# Search for a given band gap among crystals of three elements

The target is a band gap of 2.236 eV, within 0.200 eV, among 11 crystals of three elements. Each candidate is calculated in turn with PBE+U, using SIESTA. The geometries used here come from an earlier relaxation with PBE. Known values of mean atomic mass for all candidates are listed below.

```
candidate                  mean atomic mass (u)
SiGeO4 (Pmn2_1)                           27.45
TiGe2O6 (C2)                              32.12
K2NiF4 (I4/mmm)                           30.41
GeSnO3 (Amm2)                             47.87
Si3SnO8 (C2/m)                            27.58
TiSi2O6 (C2)                              22.23
PbTiO3 (cubic perovskite)                 60.61
TiSi3O8 (C2/m)                            21.68
Zr3TiSe8 (Amm2)                           79.44
GeSnO4 (Pmn2_1)                           42.56
ZrSi2O6 (C222)                            27.04
```

Within crystals of three elements, earlier results link a higher mean atomic mass to a smaller band gap in most cases, which guides the choice of candidates.

1. The search opens with GeSnO4, whose band gap comes out as 0.430 eV.
2. Since the result falls short of the target, TiSi3O8 follows, its mean atomic mass being lower at 21.68 u. The result is 2.306 eV.

This is the crystal the search was looking for, found after two runs.